Among 9 films with (110) faces, one with a density of states near the Fermi level of 1.6 states/eV per atom, to within 0.1 states/eV per atom, is sought. Each candidate is calculated in turn with r2SCAN+D3(BJ)-ATM in the unnamed plane-wave code.

The table lists the mean nearest-neighbour distance of each candidate from earlier calculations.

```
candidate       crystal structure    film  mean nearest-neighbour distance (Å)
Sc5As4Se(110)                I4/m   6.0 Å                               2.6062
Mo(110)                       bcc  19.9 Å                               2.6871
IrO2(110)                    Pa-3   8.6 Å                               1.9438
TiAl2Ag(110)               P4/mmm   4.1 Å                               2.7136
TiWSi2Ge2(110)               F222   8.2 Å                               2.5073
PdPt2(110)                 I4/mmm   9.8 Å                               2.7315
HfTaNbC3(110)                I4mm   9.0 Å                               2.1601
ZrTiC2(110)                P4/mmm  20.5 Å                               2.2214
VO2(110)                 P4_2/mnm   6.4 Å                               1.8027
```

Earlier data on films with (110) faces show that the density of states near the Fermi level is mostly higher where the mean nearest-neighbour distance is larger. This holds for films with (110) faces and directs the search.

First, TiAl2Ag(110) is calculated: 0.7 states/eV per atom.

The result falls short of the target. PdPt2(110), whose mean nearest-neighbour distance is larger at 2.7315 Å, follows and gives 1.6 states/eV per atom.

PdPt2(110) yields 1.6 states/eV per atom and ends the search after two runs.